# Search over pressure for a target minimum direct gap of Sc2Ge2Te3S2 (Cm)

For Sc2Ge2Te3S2 (Cm), the pressure is varied until the minimum direct gap comes to 0.434 eV, within 0.020 eV. The calculations use r2SCAN in VASP 6.6.1. No settings other than 0, 1.5, 3 and 6 GPa can be run.

The first run, at 0 GPa, gives 0.891 eV. The value from the first run, taken at a range limit, exceeds the target. The search continues on the one open side with 1.5 GPa, which gives 0.731 eV. The last two results, joined by a straight line, reach the target at about 4.3 GPa. At 3 GPa, the nearest available setting, the result is 0.614 eV. A linear estimate from the last two runs puts the target near 5.3 GPa. The next run is at 6 GPa, the closest setting available, and gives 0.437 eV. That meets the target of 0.434 eV. Search complete.